The aim here is to find the biaxial strain in the (001) plane at which the band gap of CdGe2SnO7 (C2) reaches 1.788 eV, within 0.005 eV. This is done with calculations using LDA in SIESTA. Calculations can only be carried out at the following settings: -2.4, -1.6, -0.8 and 0 %.

Starting at 0 %, the calculated value is 1.753 eV. Since the first result was too low and it came from the setting at the very end of the range, the search had to move in the only direction left. This led to −1.6 %, which gave 1.819 eV. Following a straight line through the last two points, the target should be reached at about −0.85 %. At −0.8 %, the closest setting available, the result is 1.785 eV. This is within the tolerance of the target, so the search ends here.